Choice of the biaxial strain in the (111) plane for a prescribed density of BaS (rock salt)

Objective: the biaxial strain in the (111) plane at which BaS (rock salt) has a density of 4.349 g/cm³, to within 0.007 g/cm³. Method: PBEsol as implemented in Quantum ESPRESSO 7.5. Calculations are available only at the following settings: -1.5, -0.75, 0, +0.75 and +1.5 %.

The first setting, 0 %, yields 4.410 g/cm³.
The current value is too high. Since stretching a crystal usually lowers its density, the next run uses +0.75 % and gives 4.376 g/cm³.
Taking the last two results as linear gives about +1.35 % for the target. The nearest available setting is +1.5 %, with 4.344 g/cm³.
This agrees with the target within the tolerance. The search ends after three runs.